### Share of Pd replaced by Cu as a route to a target lattice parameter a in Pd (fcc)

The question here is the share of Pd replaced by Cu at which Pd (fcc) attains a lattice parameter a of 3.877 Å, within 0.002 Å, and it is answered by calculations with MEAM in LAMMPS. Runs could be performed at 0, 3.7, 6.25 and 12.5 % and at no other settings.

The first run, at 6.25 %, gives 3.869 Å.
The value falls short of the target, and with only one run the direction is unknown. A second run at 0 % gives 3.889 Å.
A straight line through the last two runs reaches the target at about 3.8 %. The nearest available setting is 3.7 %, which gives 3.878 Å.
That result is within the tolerance, and no further runs were needed.